## Screening crystals with the rock-salt structure for a given lattice parameter a

Using PBE in VASP 6.6.1, the lattice parameter a is calculated for candidates from a set of 12 crystals with the rock-salt structure, one after another, until one reaches 4.941 Å within 0.080 Å. The mean atomic mass of each candidate is already known and is listed in the table below.

| candidate | mean atomic mass (u) |
|---|---|
| SbH | 61.38 |
| ZrB | 51.02 |
| BC | 11.41 |
| WC | 97.93 |
| FeO | 35.92 |
| NaCd | 67.70 |
| BeOs | 99.62 |
| TaBi | 194.96 |
| TaH | 90.98 |
| WSi | 105.96 |
| SrTe | 107.61 |
| NaF | 20.99 |

Among crystals with the rock-salt structure, a higher mean atomic mass has mostly gone with a larger lattice parameter a in earlier results, and the search makes use of this.

The search begins with TaBi, and the calculation gives 5.830 Å. This is too high, so the next candidate should have a lower mean atomic mass: SrTe, with 107.61 u. It gives 6.725 Å. With SrTe, the result moves away from the target rather than toward it. The mean atomic mass is evidently not all that counts, and further candidates are needed. Because the last result is too high, the search moves to a crystal with a lower mean atomic mass, namely BC (11.41 u). The result is 3.593 Å. A straight line through the last two results places the target at a mean atomic mass of about 52.81 u. Of the remaining candidates, ZrB comes nearest, with 51.02 u, and it gives 4.908 Å. Since this result is within the tolerance of the target value, the search among the candidates is complete.